Goal: find the strain along [110] under uniaxial stress at which the static permittivity of Ba2YTaO6 (Fm-3m) reaches 60.8, within 0.3. Calculations with PBE in VASP 6.6.1 answer this. Runs are possible only at -2, -1, 0 and +1 %.

A first calculation at +1 % yields 64.8. First run at an end of the range: too high. Remaining settings all lie on one side, and 0 % is next, with 61.0. With 61.0 at 0 %, the search ends after two runs.